**Locating a wanted electronic permittivity among crystals of space group R-3**

Among 11 crystals of space group R-3, the aim is to find a crystal with an electronic permittivity of 4.15, within 0.09. The calculations use r2SCAN in the unnamed plane-wave code and treat one candidate at a time. For each candidate, the band gap is already known from earlier calculations and is given below.

```
candidate  band gap (eV)
LiTaO3              5.00
ScAl3O6             5.60
LiAsO3              4.60
CaGeO3              4.71
MgHfF6              8.37
NaTaO3              5.24
ScInF6              6.91
KTaO3               5.08
ZnGeO3              3.20
CaTiO3              4.15
CaPbO3              1.98
```

Since earlier results for crystals of space group R-3 show that those with a larger band gap mostly have a lower electronic permittivity, the band gap of each candidate offered a guide to where its electronic permittivity would lie.

The first candidate is ScAl3O6, and its electronic permittivity comes out as 3.32.

This is too low, so a crystal with a smaller band gap is next: ZnGeO3, whose band gap is 3.20 eV. It gives 4.01.

The last two results, joined by a straight line, point to a band gap of about 2.71 eV. Running CaPbO3 (1.98 eV), the nearest remaining, gives 4.45.

The search stops without a match. Based on the values obtained so far, a suitable crystal would need a band gap from 1.98 eV to 3.20 eV, and no remaining candidate has one in that range. Of the crystals computed, ZnGeO3 came nearest, with 4.01.